This search aims to identify, among 13 crystals that contain palladium, one whose maximum zone-centre phonon frequency without LO shift equals 338.7 cm⁻¹ within 9.0 cm⁻¹. The maximum zone-centre phonon frequency without LO shift of each candidate is computed individually with SevenNet-l3i5 in SevenNet 0.13.0.

The table below lists the mean nearest-neighbour distance of each candidate, as obtained in earlier calculations.

| candidate | mean nearest-neighbour distance (Å) |
|---|---|
| Ag3Pd3Sn2 (Pmm2) | 2.83 |
| PdRu3Si3Ge (Pm) | 2.45 |
| MnPd (CsCl type) | 2.71 |
| ZrPd6Mo (Pmm2) | 2.77 |
| AlPd7 (I4/mmm) | 2.74 |
| PdPtSi (Pm) | 2.45 |
| Zr3Al3Ag2Pd (P-62m) | 2.70 |
| Ag2PdSiO4 (I-4m2) | 2.00 |
| Pd2Pt2SiGe (Pmmm) | 2.49 |
| GaAuPdSn (P3m1) | 2.70 |
| PdRu (P4/mmm) | 2.70 |
| Cu3Pd3Si2 (Pmmm) | 2.59 |
| BaLaPd4As4 (C2/m) | 2.67 |

Among crystals that contain palladium, earlier results indicate that a larger mean nearest-neighbour distance mostly goes with a lower maximum zone-centre phonon frequency without LO shift. The search uses this as a guide.

For PdPtSi, the first candidate, the result is 385.7 cm⁻¹. Since the value exceeds the target, the next candidate should have a larger mean nearest-neighbour distance. The calculation for Pd2Pt2SiGe, whose mean nearest-neighbour distance is 2.49 Å, gives 339.0 cm⁻¹. This satisfies the tolerance, so the crystal is the one sought. The search required two runs in total.